# Matching a target effective hole mass within crystals that contain magnesium

Among 8 crystals that contain magnesium, we look for an effective hole mass of 0.43 mₑ within 0.02 mₑ, running LDA calculations in CP2K 2026.2 for one candidate at a time.

Earlier calculations give the minimum direct gap for each candidate, as the table lists.

```
candidate       structure  minimum direct gap (eV)
MgCu2SiSe2S2         Fmm2                    1.149
MgZnCd2S4             R3m                    1.374
MgCdO2             P4/nmm                    1.520
MgSe          zinc blende                    2.325
MgZnBrN               R3m                    1.238
MgSiAs2            Pna2_1                    1.668
MgCdSn2P4             I-4                    0.956
MgCdHgS3             P3m1                    0.560
```

Earlier results for crystals that contain magnesium show that those with a larger minimum direct gap mostly have a larger effective hole mass, and this guides the choice. The first candidate is MgCdHgS3, and its effective hole mass comes out at 0.21 mₑ. The result is too low, so we move to a crystal with a larger minimum direct gap: MgCu2SiSe2S2, with 1.149 eV. It gives 0.42 mₑ. This crystal meets the criterion, and the search closes.